The question was which of 12 crystals of space group P1 had a minimum direct gap of 3.217 eV, within 0.100 eV. It was answered by PBEsol calculations in VASP 6.6.1, one candidate after another. Earlier calculations had already given the volume per atom for every candidate, as shown in the following table.

```
candidate	volume per atom (Å³)
Mg4Zr2SiGeN8	12.693
Cu4SiGeS6	17.523
Mg3ZnSi2Ge2O12	10.597
Mg4Hf2SiGeN8	12.570
YSc2InN4	12.350
YSc2AlN4	11.527
Al2TeSe2	26.886
Ti2SiGeN4O2	14.715
Te4Se5	27.648
Si4GeSnN8	10.721
ScGaSiGeO7	11.321
YSc2GaN4	11.827
```

For crystals of space group P1, earlier results indicated that the minimum direct gap is mostly smaller where the volume per atom is larger. This was used to pick candidates.

The first calculation, for Al2TeSe2, gave a minimum direct gap of 2.016 eV.

The value fell short of the target, so the search moved to a smaller volume per atom, taking Cu4SiGeS6 (17.523 Å³). It gave 0.488 eV.

The result for Cu4SiGeS6 moved away from the target, against the rule of thumb, so the volume per atom was not all that mattered. The search continued. To raise the value, a smaller volume per atom was needed. Mg3ZnSi2Ge2O12, with a volume per atom of 10.597 Å³, came next and gave 3.164 eV.

This was the crystal that had been looked for, and the search ended after three runs.